The aim is a band gap of 2.36 eV (tolerance 0.02 eV) for TiO2 (Pnma), to be reached by adjusting the thickness of a film with (001) faces. All runs are carried out with VASP at the TPSS level. All crystal structures had first been relaxed with PBEsol before the values were calculated. No settings other than 4.5, 9, 13.5 and 18 Å are available for runs.

Starting at 13.5 Å, the calculation yields 2.78 eV.

As the result is too high and a single run does not indicate the direction, a second calculation is performed at 4.5 Å, yielding 2.35 eV.

The result agrees with the target, 2.36 eV, to within the tolerance. The search is therefore stopped.